Here I determine the biaxial strain in the (001) plane at which SnSiO4 (Cmmm) reaches a density of 5.79 g/cm³, within 0.01 g/cm³, by calculation with PW91 in Quantum ESPRESSO. Only the following settings can be computed: -1.5, -1, -0.5 and 0 %.

I start at 0 %, which gives 5.72 g/cm³. −1 % is the next setting I try, because the value is too low and stretching a crystal usually lowers its density. It yields 5.79 g/cm³. This satisfies the tolerance, so no further run is needed.